**Search over uniaxial strain along z for a target shortest interatomic distance of TiC (rock salt)**

The uniaxial strain along z is sought at which the shortest interatomic distance of TiC (rock salt) comes to 2.146 Å, to within 0.002 Å. Runs use PBEsol with the unnamed plane-wave code. The entries for this crystal cover -1.73, -0.92, -0.62 and 0 % and no other settings.

At -1.73 %, the starting point, the result is 2.110 Å. The last result is too low. As stretching a crystal usually moves its atoms apart, the next candidate is -0.62 %, whose run gives 2.133 Å.

The last two results, joined by a straight line, point to about +0.01 %. At 0 %, the nearest setting, the result is 2.147 Å. The result lies within the tolerance, and the search stops here.